# Finding the shear strain between [110] and [001] that gives Li2S (antifluorite) a chosen minimum optical phonon frequency

We look for the shear strain between [110] and [001] that brings the minimum optical phonon frequency of Li2S (antifluorite) to 322 cm⁻¹ within 2 cm⁻¹, using PBEsol in Quantum ESPRESSO. The set of possible settings consists of 0, +1.5, +3 and +4.5 % and nothing in between.

We begin with +3 %. The result is 319 cm⁻¹.

The value is too low. A single run cannot show the direction, so a second run at +1.5 % follows and gives 327 cm⁻¹. We find no setting that satisfies the tolerance. The target 322 cm⁻¹ falls between the results of the adjacent settings +1.5 % and +3 %. The nearer one is +3 %, at 319 cm⁻¹, and a straight line through both results crosses the target at about +2.4 %.